**Selecting among crystals of four elements by band gap**

Here the aim is to find, among 11 crystals of four elements, one with a band gap of 2.4 eV, within 0.1 eV. The calculations use HSE03 in VASP 6.6.1 and cover one candidate at a time. All structures had first been relaxed with PBE. The table lists each candidate with its mean atomic mass, which is already known.

```
candidate   structure  mean atomic mass (u)
LiTa2AuO6          R3                    66
Ga10SbAsP8         Pm                    57
SnPbSeS           R3m                   109
AlGa2InO6          R3                    38
AlBiAsP          Pmm2                    85
Na3PSe2S2        Fmm2                    40
Y3GaIn2N6        P4mm                    54
AlGaSbAs         Pmm2                    73
ZrHf2TiO8       P-42m                    52
Na2InCuP2       P-4m2                    48
Al3GaB2As6         Cm                    52
```

Among crystals of four elements, the mean atomic mass and the band gap mostly move in opposite directions. So a higher mean atomic mass points to a smaller band gap. This guides the next choice.

The first candidate is AlGa2InO6. Its band gap comes out as 3.8 eV. Since this is too high, Ga10SbAsP8 is chosen next. Its mean atomic mass, 57 u, is higher. It gives 1.0 eV. By a linear estimate, the target needs a mean atomic mass of about 48 u. Among the remaining crystals, Na2InCuP2 is closest (48 u). It gives 0.6 eV. The result for Na2InCuP2 moved away from the target. This goes against the rule of thumb. So the mean atomic mass is not all that counts. The search goes on. Since the value falls short, a candidate with a lower mean atomic mass comes next. That is Na3PSe2S2 (40 u), which gives 2.4 eV. This is the crystal that was looked for. The search ends here.